Tuning the volume per atom of ZrTi3O8 (Cm) by varying the biaxial strain in the (100) plane

For ZrTi3O8 (Cm), find the biaxial strain in the (100) plane that gives a volume per atom of 13.102 Å³, within 0.020 Å³. Method rigid-ion Morse, program LAMMPS 22 Jul 2025. Settings other than 0, +0.8, +1.6 and +2.4 % cannot be run.

At 0 % the result is 12.882 Å³.

The result so far is too low, and stretching a crystal usually gives it more volume. +0.8 % is therefore next and gives 12.987 Å³.

The last two points, joined by a straight line, give about +1.68 %. Closest available is +1.6 %, giving 13.096 Å³.

That meets the target of 13.102 Å³ within tolerance after three runs. Search complete.